The band gap of crystals of space group Pnma that contain oxygen and the search for a target value

The aim was to find, among 11 crystals of space group Pnma that contain oxygen, a crystal with a band gap of 2.580 eV within 0.200 eV. Calculations used PBE in SIESTA, one candidate after another. Earlier calculations give the formation energy of every candidate. These values are listed below.

| candidate | formation energy (eV/atom) |
|---|---|
| HfSO5 | -2.152 |
| YAlO3 | -3.382 |
| VSO5 | -1.649 |
| YNiO3 | -2.279 |
| SnSeO5 | -0.415 |
| Al2O3 | -2.749 |
| SrSnO3 | -2.304 |
| YTiO3 | -3.313 |
| TiSO5 | -1.959 |
| LaScO3 | -3.698 |
| ZrSO5 | -2.133 |

For crystals of space group Pnma that contain oxygen, earlier results show that the band gap is mostly smaller where the formation energy is higher. The search made use of this.

VSO5 was calculated first. It gives 0.000 eV.

To raise the result, we chose Al2O3, whose formation energy is lower (-2.749 eV/atom). This gives 4.261 eV.

A straight line through the last two results puts the target at a formation energy of about -2.315 eV/atom. Of the remaining candidates, SrSnO3 comes nearest (-2.304 eV/atom). It gives 1.521 eV.

The search ends here with no result. The formation energy sought lies between -2.749 eV/atom and -2.304 eV/atom, as follows from the computed values and the search rule. None of the uncomputed candidates falls in this window. The closest result remains that of SrSnO3, at 1.521 eV, against a target of 2.580 eV.